Sr2NiMoO6 (Fm-3m): locating a target strain normal to the plane as a function of biaxial strain in the (001) plane

The biaxial strain in the (001) plane at which the strain normal to the plane of Sr2NiMoO6 (Fm-3m) reaches 0.913 %, within 0.200 %, is determined from PBEsol calculations performed with VASP. Calculations were restricted to -2, -1, +1 and +2 %.

The first run, at +1 %, gives −0.796 %. −2 % was tried next, because the value so far was too low and a crystal that is stretched in a plane usually gets thinner across it. It gave 1.766 %. Linear estimation based on the last two runs gives a setting of about −1.0 %. The run at −1 %, the closest available, results in 0.856 %. With this value, the target of 0.913 % is reached within the tolerance after three runs, and the search was stopped.